The density of states near the Fermi level of Ga2Co (P4/mmm) is to be brought to 0.683 states/eV per atom, within 0.010 states/eV per atom, by adjusting the thickness of a film with (001) faces. Each setting is calculated with PBE using VASP. Calculations are available only at the following settings: 5.7, 11.4, 17.1 and 22.8 Å.

The first run, at 5.7 Å, gives 0.756 states/eV per atom. The first run was made at a setting at one end of the range, and its value was too high, so only settings on one side remain. The next run therefore uses 17.1 Å, which gives 0.565 states/eV per atom. Since the target falls between the values at 5.7 Å and 17.1 Å, 11.4 Å is tried next. It gives 0.684 states/eV per atom. As this falls within the tolerance, the search is complete.